Calculations with rev-vdW-DF2 in CP2K are used, one candidate at a time, to find which of 8 crystals that contain germanium reaches a bulk modulus of 42.14 GPa, allowing 3.00 GPa. Values of the formation energy from earlier calculations are available for all candidates and are shown below.

```json
[
  {"candidate": "GeC3 (P-4m2)", "formation energy (eV/atom)": 0.87},
  {"candidate": "Ge2Sn2TeSe3 (Pm)", "formation energy (eV/atom)": -0.30},
  {"candidate": "GeSnS2 (R3m)", "formation energy (eV/atom)": -0.46},
  {"candidate": "Ge4TeSe2S (Pm)", "formation energy (eV/atom)": -0.27},
  {"candidate": "Ge3C (R3m)", "formation energy (eV/atom)": 0.57},
  {"candidate": "PtGe2 (fluorite)", "formation energy (eV/atom)": -0.27},
  {"candidate": "GeSe (Pnma)", "formation energy (eV/atom)": -0.29},
  {"candidate": "GeSn (zinc blende)", "formation energy (eV/atom)": 0.04}
]
```

Earlier results for crystals that contain germanium point to a tendency for the bulk modulus to be higher when the formation energy is higher, and the search makes use of this.

The crystal Ge3C comes first, and its bulk modulus turns out to be 79.98 GPa. Since the result lies above the target, the next candidate should have a lower formation energy. The crystal GeSn, with 0.04 eV/atom, gives 42.60 GPa. The result lies within the allowed deviation from the target, and this crystal ends the search.